We search among 13 films with (100) faces for one with an electron affinity of 3.384 eV within 0.070 eV, computing one candidate at a time with HSE06 in VASP. We take the crystal structures as relaxed with PBEsol and do not relax them again.

The following table gives the band gap of the candidates, as obtained in earlier calculations.

<table>
<tr><th>candidate</th><th>crystal structure</th><th>film</th><th>band gap (eV)</th></tr>
<tr><td>VBS4(100)</td><td>I-4</td><td>5.1 Å</td><td>1.60</td></tr>
<tr><td>LaTeF(100)</td><td>P4/nmm</td><td>8.5 Å</td><td>2.30</td></tr>
<tr><td>LiSbTe2(100)</td><td>P-42_1m</td><td>14.6 Å</td><td>0.84</td></tr>
<tr><td>NaNO2(100)</td><td>Imm2</td><td>8.9 Å</td><td>4.20</td></tr>
<tr><td>PbSnS2(100)</td><td>C2/m</td><td>8.2 Å</td><td>1.47</td></tr>
<tr><td>Y2TeO2(100)</td><td>I4/mmm</td><td>3.9 Å</td><td>2.03</td></tr>
<tr><td>Pb3TeSeS(100)</td><td>I4mm</td><td>8.7 Å</td><td>1.23</td></tr>
<tr><td>Zn2SeS(100)</td><td>Pmn2_1</td><td>7.8 Å</td><td>3.60</td></tr>
<tr><td>HfTiO4(100)</td><td>C2/m</td><td>12.1 Å</td><td>4.70</td></tr>
<tr><td>Ga2InSb3(100)</td><td>Imm2</td><td>4.4 Å</td><td>1.67</td></tr>
<tr><td>In3SbP2(100)</td><td>I-4m2</td><td>4.3 Å</td><td>1.77</td></tr>
<tr><td>Ba2SrS3(100)</td><td>–</td><td>11 Å, Ba at the surface</td><td>2.68</td></tr>
<tr><td>In3Sb2As(100)</td><td>I-4m2</td><td>4.5 Å</td><td>1.53</td></tr>
</table>

Among films with (100) faces, a larger band gap has mostly gone together with a smaller electron affinity in earlier results, and the search makes use of this.

The search opens with VBS4(100). Its electron affinity is 4.819 eV. Too high. Next comes NaNO2(100), with a larger band gap of 4.20 eV. We obtain 2.470 eV. Drawing a straight line through the last two results, we expect the target at a band gap of about 3.19 eV. The nearest candidate left is Zn2SeS(100) (3.60 eV), which yields 3.069 eV. Too low. Next comes Ba2SrS3(100), with a smaller band gap of 2.68 eV. We obtain 1.624 eV. The result for Ba2SrS3(100) moves away from the target, against the rule of thumb. The band gap is not all that counts. We continue the search. Since the result is too low, we go to a smaller band gap: Ga2InSb3(100), at 1.67 eV, gives 3.528 eV. A straight line through the two latest results points to a band gap near 1.75 eV. Of the candidates left, In3SbP2(100) (1.77 eV) fits best. It gives 3.337 eV. The value meets the target of 3.384 eV within the tolerance, so this crystal is the one we want.